Matching a target maximum zone-centre phonon frequency without LO shift within a set of crystals of three elements

We search 14 crystals of three elements for one with a maximum zone-centre phonon frequency without LO shift of 425.5 cm⁻¹ within 30.0 cm⁻¹, calculating maximum zone-centre phonon frequency without LO shift with PET-MAD-S 1.6+D3(BJ) in UPET for one candidate at a time.

Earlier calculations give the volume per atom of each candidate:

| candidate | structure | volume per atom (Å³) |
|---|---|---|
| WSeS | P-3m1 | 19.3 |
| Zn4HgTe5 | Imm2 | 29.2 |
| Zn3Te2S | I-4m2 | 24.9 |
| K5CuS3 | P-62m | 30.7 |
| HfPI | P3m1 | 27.0 |
| AlGa4As5 | R3m | 22.5 |
| NaHgSb | P6_3/mmc | 28.6 |
| Al2TeSe | R3m | 27.9 |
| Ga2SeS | R3m | 22.8 |
| TiSi4C5 | R3m | 10.8 |
| Cd7Se2S5 | R3m | 25.9 |
| ZrPtGe | half-Heusler | 19.3 |
| LaTeCl | P6_3mc | 33.3 |
| AlBN2 | P-4m2 | 8.0 |

Earlier results for crystals of three elements show that a larger volume per atom mostly accompanies a lower maximum zone-centre phonon frequency without LO shift. This trend guides the choice of candidates.

1. The first candidate, Zn3Te2S, gives a maximum zone-centre phonon frequency without LO shift of 273.0 cm⁻¹.
2. The value falls short of the target. WSeS, whose volume per atom is smaller at 19.3 Å³, is calculated next. It gives 417.2 cm⁻¹.

With this result, the crystal matching the target of 425.5 cm⁻¹ is found.